At which strain along [001] under uniaxial stress does the uniaxial stress of TiV2W3N6 (Imm2) come to -20.1 GPa, within 2.0 GPa? This is determined here by calculations with r2SCAN, carried out in VASP 6.6.1. Runs can be performed at -3, -1.5, +1.5 and +3 %, and at no settings in between.

A first calculation at +1.5 % returns 8.8 GPa.
At this point the result is too high. It is known that more stretching needs more tensile stress. This points the search toward -3 %, where the value is -19.3 GPa.
The result lies within the tolerance, and the search is complete after two runs.